# Screening crystals of four elements for a target mean nearest-neighbour distance

This search goes through 13 crystals of four elements one at a time, calculating the mean nearest-neighbour distance with r2SCAN in VASP 6.6.1, until one reaches 2.68 Å within 0.03 Å.

Each candidate's mean atomic mass is already on hand and is given in the table below.

| candidate | structure | mean atomic mass (u) |
|---|---|---|
| CoNi5Ir2Si8 | Pm | 60.1 |
| SnPb3Te2S2 | P4/mmm | 132.5 |
| HfCoRuSi2 | Cmme | 78.9 |
| ZnCdSn2Sb4 | I-4 | 112.8 |
| Sr2TaInO6 | P4/mmm | 56.7 |
| Cd5Te2Se2S | Imm2 | 100.7 |
| Ga4In3TlC6 | Pm | 64.3 |
| ZrTiSn2O6 | Amm2 | 47.3 |
| Mg3SnTe2S2 | P4/mmm | 63.9 |
| Ba2SrSn3O9 | P-3m1 | 57.5 |
| AlIn4AsP4 | Cm | 68.5 |
| AlGaIn3Sb5 | Pm | 105.0 |
| ScTi2AuO6 | I-42m | 43.4 |

The choice is steered by earlier results for crystals of four elements, in which mean atomic mass and mean nearest-neighbour distance mostly rise together, a higher mean atomic mass going with a larger mean nearest-neighbour distance. A first run on Sr2TaInO6 returns a mean nearest-neighbour distance of 2.15 Å. Too low. Moving to a higher mean atomic mass, we try Cd5Te2Se2S (100.7 u), which gives 2.68 Å. That matches the target of 2.68 Å. Search closed after two runs.